Among 10 crystals that contain oxygen, one is sought whose minimum direct gap equals 0.55 eV, to within 0.10 eV. Candidates are calculated one after another with SG4, using VASP. Prior to these calculations, the structures were relaxed with r2SCAN. The candidates and their known values of the mean atomic mass are presented in the following table.

```json
[
  {"candidate": "ScIn2Cu3O6 (C2/m)", "mean atomic mass (u)": 46.77},
  {"candidate": "MgTiO3 (R3c)", "mean atomic mass (u)": 24.03},
  {"candidate": "AlIn2Cu3O6 (C2/m)", "mean atomic mass (u)": 45.27},
  {"candidate": "CaTiO3 (R3c)", "mean atomic mass (u)": 27.19},
  {"candidate": "CdTiO3 (R3c)", "mean atomic mass (u)": 41.65},
  {"candidate": "Ba2Sr2P2O (I4/mmm)", "mean atomic mass (u)": 75.41},
  {"candidate": "Nb2O5 (C2/m)", "mean atomic mass (u)": 37.97},
  {"candidate": "HfGeN2O (Cc)", "mean atomic mass (u)": 59.03},
  {"candidate": "GaIn2Cu3O6 (C2/m)", "mean atomic mass (u)": 48.83},
  {"candidate": "SrTiO3 (R3c)", "mean atomic mass (u)": 36.70}
]
```

In crystals that contain oxygen, a higher mean atomic mass has usually been associated with a smaller minimum direct gap. This observation, limited to crystals that contain oxygen, guides the order in which candidates are examined. The first calculation concerns SrTiO3 and yields a minimum direct gap of 2.03 eV. Because this value is above the target, the next calculation concerns GaIn2Cu3O6, whose mean atomic mass is higher, at 48.83 u. It returns 0.49 eV. With this value the search is complete, as this crystal meets the requirement.